This search covers 16 crystals of space group Pm that contain silicon. We seek a mean nearest-neighbour distance of 2.410 Å within 0.010 Å. Each candidate is calculated in turn with SevenNet-l3i5 in SevenNet.

The table lists the mean atomic mass of each candidate, which is already known.

\begin{tabular}{lr}
\hline
candidate & mean atomic mass (u) \\
\hline
Ni2Pd2SiGe3 & 72.0 \\
Ni2PtRuSi4 & 65.7 \\
NiPd3Ru2Si3 & 73.8 \\
Ti4PtSi3 & 58.9 \\
Ti2NiPt3Si2 & 99.5 \\
Si5Ge3 & 44.8 \\
Zr2TiWSi4 & 65.8 \\
Pd3PtSiGe3 & 95.0 \\
ZrHf3Si2Ge2 & 103.5 \\
Co2Pd2Si3Ge & 60.9 \\
HfSi5N8 & 30.8 \\
Ti4Ni4SiGe3 & 56.0 \\
Si3Sn2Pb3 & 117.9 \\
Pd3IrSi4 & 78.0 \\
Si3Ge11Sn2 & 70.0 \\
NiPd2RuSi4 & 60.6 \\
\hline
\end{tabular}

In earlier results for crystals of space group Pm that contain silicon, a larger mean nearest-neighbour distance mostly comes with a higher mean atomic mass. Candidates are chosen with this in mind.

For Ni2PtRuSi4, the first candidate, the mean nearest-neighbour distance is 2.346 Å. Below the target, the search moves to a higher mean atomic mass and takes NiPd3Ru2Si3 (73.8 u). This gives 2.408 Å. The result is close enough to 2.410 Å, so this is the crystal looked for.